Calculations with MACE-MPA-0+D3(BJ), run in MACE, are used to find the share of Ga replaced by In that brings the density of GaS (R-3m) to 4.326 g/cm³, allowing 0.030 g/cm³ either way. Any answer has to come from a short list, since runs are available at 0, 25, 50, 75 and 100 % and nowhere in between.

The opening run is made at 50 % and returns 4.170 g/cm³. The result lies below the target. To learn which way to move, we need a second point, so the next run is at 25 %. It comes out at 4.019 g/cm³.

The linear estimate from the two latest runs is about 76 %. Running at 75 %, the nearest possible setting, gives 4.345 g/cm³. That is within the tolerance, so the search stops here.